Which biaxial strain in the (001) plane brings the density of HfWO5 (Pm) to 7.70 g/cm³ within 0.02 g/cm³? PBE runs in SIESTA decide it. Runs are possible only at -2, -1, 0, +1 and +2 %.

First run at 0 %: 7.48 g/cm³. Stretching a crystal usually lowers its density. With the value too low, this points to −2 %, which gives 7.71 g/cm³.

That meets the target of 7.70 g/cm³ within tolerance after two runs. Search complete. For exactly 7.70 g/cm³, interpolation between runs gives about −1.91 %.